## Screening crystals of space group P1 that contain oxygen for a target band gap

Which of 8 crystals of space group P1 that contain oxygen has a band gap of 0.5 eV within 0.1 eV? Band gap is calculated one candidate at a time with PBE in VASP 6.6.1. The mean nearest-neighbour distance of the candidates, from earlier calculations:

| candidate | mean nearest-neighbour distance (Å) |
|---|---|
| Hf2NbWO8 | 2.0687 |
| ZnBe10CdO12 | 1.6756 |
| Hf4As2BrClO4 | 2.2570 |
| Zn2CdSnO4 | 2.0556 |
| ScAl5WO12 | 1.8895 |
| AlInAg2O4 | 2.0235 |
| AlGa5In2O12 | 1.9060 |
| TiSiSnO6 | 1.7316 |

The search is guided by earlier results for crystals of space group P1 that contain oxygen: where the mean nearest-neighbour distance is larger, the band gap is mostly smaller.

TiSiSnO6 first. Its band gap comes out as 3.4 eV. The result is too high, which points to a larger mean nearest-neighbour distance. The next candidate is therefore Hf2NbWO8, with a mean nearest-neighbour distance of 2.0687 Å, and it gives 0.0 eV. A straight line through the last two results puts the target at a mean nearest-neighbour distance of about 2.0191 Å. Nearest among those left is AlInAg2O4 (2.0235 Å), giving 0.8 eV. The last two results, joined linearly, point to a mean nearest-neighbour distance of about 2.0404 Å. Of those left, Zn2CdSnO4 is closest (2.0556 Å). Result 0.5 eV. This crystal is the one looked for, and the search ends here.